Tuning the volume per atom of SrTiO3 (Amm2) by strain along [100] under uniaxial stress

Runs with PBEsol in the unnamed plane-wave code determine at which strain along [100] under uniaxial stress the volume per atom of SrTiO3 (Amm2) comes to 11.771 Å³, within 0.006 Å³. No settings other than -0.8, 0, +0.8 and +1.6 % are available for runs.

The first run, at +1.6 %, gives 11.891 Å³.

So far the result is too high, and because stretching a crystal usually gives it more volume, the search moves to +0.8 %: 11.847 Å³.

A linear estimate through the last two results gives about -0.58 %. Nearest available is -0.8 %: 11.773 Å³.

The result is within the tolerance, and the search stops.